The aim is to find the strain along [1-100] under uniaxial stress at which BaAu5 (P6/mmm) has a density of 14.29 g/cm³ to within 0.01 g/cm³, using PET-OMAD-S in UPET. We can carry out calculations at 0, +1.5, +3 and +4.5 %, and at no other settings.

Starting at 0 %, we obtain 14.52 g/cm³. The value so far is too high. Since stretching a crystal usually lowers its density, the next run uses +3 %, which gives 14.37 g/cm³. A straight line through the last two runs reaches the target at about +4.6 %. The nearest available setting is +4.5 %, which gives 14.29 g/cm³. That meets the tolerance, and the search finishes after three runs.